At which biaxial strain in the (110) plane does Fe (bcc) have a magnetocrystalline anisotropy per volume of -0.495 MJ/m³, within 0.020 MJ/m³? We answer this question with LDA calculations in GPAW 26.7.0. Our runs are limited to the settings 0, +1, +2 and +3 %.

The search starts at 0 %, where the result is 0.000 MJ/m³. I start at one end of the range, and the result is too high. This leaves settings on one side only. With +1 %, the value becomes -0.144 MJ/m³. A straight line through the last two runs reaches the target at about +3.4 %. The nearest available setting is +3 %, which gives -0.482 MJ/m³. This meets the target of -0.495 MJ/m³ within the tolerance, and the search finishes after three runs.